This section finds the biaxial strain in the (001) plane at which HgSe (zinc blende) has a volume per atom of 29.162 Å³, within 0.020 Å³. The runs use PBEsol in VASP. Runs are available only at -0.75, 0, +0.75 and +1.5 %.

The first setting is 0 %. It gives 29.020 Å³. The next run uses +0.75 % and gives 29.111 Å³. This choice follows from the last result, which was too low, and from the fact that stretching a crystal usually gives it more volume. A straight line through the last two points crosses the target at about +1.17 %. The run at +1.5 %, the nearest setting, gives 29.201 Å³. The settings +0.75 % and +1.5 % are neighbours. The target of 29.162 Å³ lies between their results. Neither result is within the tolerance. The closest is +1.5 %, with 29.201 Å³. A straight line between the two results reaches the target at about +1.17 %.